# Finding the pressure at which SrF2 (fluorite) reaches a chosen volume per atom

Using VASP with r2SCAN, several runs were made to find the pressure at which SrF2 (fluorite) has a volume per atom of 14.882 Å³, allowing a difference of 0.070 Å³. No settings other than 0, 2, 4, 6 and 8 GPa can be used in the calculations.

Starting at 0 GPa, the calculated value is 16.231 Å³. At this stage the value is too high. Since pressure lowers the volume per atom, the search moved to 4 GPa, and the calculation there gave 15.481 Å³. Following a straight line through the last two points, the target should be reached at about 7.2 GPa. At 8 GPa, the closest setting available, the result is 14.885 Å³. With this value inside the tolerance, the search is finished.